# Screening point defects in crystals that contain nitrogen by maximum gap near the Fermi level

A maximum gap near the Fermi level of 1.33 eV, within 0.10 eV, is sought among 13 point defects in crystals that contain nitrogen. The maximum gap near the Fermi level of each candidate is obtained separately from a PBEsol calculation in VASP. Earlier calculations have already provided the distance to the site's neighbours of every candidate, summarised in the table that follows.

| candidate | crystal structure | defect | mean distance to neighbours (Å) |
|---|---|---|---|
| AlB5N6 | R3 | Si-doped, cell of 48 atoms | 1.8417 |
| Sc3InN4 | R-3m | Ge-doped, cell of 32 atoms | 2.1335 |
| AlN | rock salt | Ga-doped, cell of 32 atoms | 2.0624 |
| YSc2InN4 | Pmm2 | 6.25% C, +2% biaxial strain in the (001) plane | 2.3484 |
| ScAl4InN6 | Cm | Cd-doped, cell of 36 atoms | 2.1839 |
| GaAlN2 | Pmc2_1 | Si-doped, cell of 32 atoms | 1.7858 |
| Ca2ZnN2 | I4/mmm | Cu-doped, cell of 25 atoms | 1.8180 |
| GaN | wurtzite | Na-doped, cell of 36 atoms | 2.2264 |
| ScIn3N4 | Pm | 6.25% C | 2.1694 |
| SiGeSnN4 | Cc | In-doped, cell of 28 atoms | 2.0507 |
| Zn6WTeN8 | Pm | 6.25% C | 2.0246 |
| Si3N4 | P6_3/m | 4.17% O | 1.8077 |
| SiGe5N8 | Pm | 20% Al | 1.8559 |

Within point defects in crystals that contain nitrogen, previous results suggest that a larger distance to the site's neighbours usually comes with a smaller maximum gap near the Fermi level, so the distance to the site's neighbours serves as a guide.

The search opens with Ga-doped AlN, for which the result is 3.65 eV.

To bring the result down, a crystal with a larger distance to the site's neighbours is needed, and YSc2InN4 with 6.25% C, with a distance to the site's neighbours of 2.3484 Å, gives 0.36 eV.

Following a straight line through the last two results, the target should lie at a distance to the site's neighbours of about 2.2641 Å. The nearest candidate still available is Na-doped GaN, with 2.2264 Å, and it gives 1.59 eV.

The search ends here without a match. Taken together, the results so far and the rule that guided the search place the distance to the site's neighbours of the wanted crystal between 2.2264 Å and 2.3484 Å, yet none of the untried candidates falls in that range. The closest value found was that of Na-doped GaN, at 1.59 eV.